We seek the thickness of a film with (010) faces at which CaF2 (Pnma) has a band gap of 6.95 eV, to within 0.05 eV. The band gap is calculated with PBEsol using GPAW. Consider only 3.6, 5.3, 7.1 and 8.9 Å, since runs at any other setting are not possible here.

Start with 8.9 Å. The result is 6.58 eV. The first value is too low, and it was obtained at an end of the range. Only one direction is left. Setting 7.1 Å gives 6.66 eV. We proceed further, to 5.3 Å, because the previous step fell short. It gives 6.93 eV. The tolerance is satisfied, and the search is complete.